Identifying a crystal with a specified shear modulus among crystals of space group P-6m2

This section reports on a search among 11 crystals of space group P-6m2 for one with a shear modulus of 26.8 GPa, with a tolerance of 6.0 GPa. Each candidate is calculated in turn with PET-OMAD-S in UPET 0.3.1.

For each candidate, the volume per atom has been determined in earlier calculations. These values are as follows.

| candidate | volume per atom (Å³) |
|---|---|
| GaIr2As | 16.09 |
| CaCu4Pt | 15.12 |
| InCuPd2 | 15.61 |
| Pt6RhIr | 14.75 |
| Y7GaN8 | 16.16 |
| TiWN2 | 9.75 |
| ScAl2Sb3 | 23.51 |
| Ge2PbC | 20.64 |
| TiVC2 | 11.09 |
| W3Mo5N8 | 9.90 |
| Zr4AlSn | 20.72 |

The choice among the candidates draws on earlier results for crystals of space group P-6m2, in which those with a larger volume per atom mostly have a lower shear modulus.

The search started from TiVC2, for which the calculated shear modulus is 92.2 GPa. As the value is too high, the search moved to a larger volume per atom, taking InCuPd2 (15.61 Å³). The outcome was 31.1 GPa. The result matches the target of 26.8 GPa, so this is the crystal that was looked for.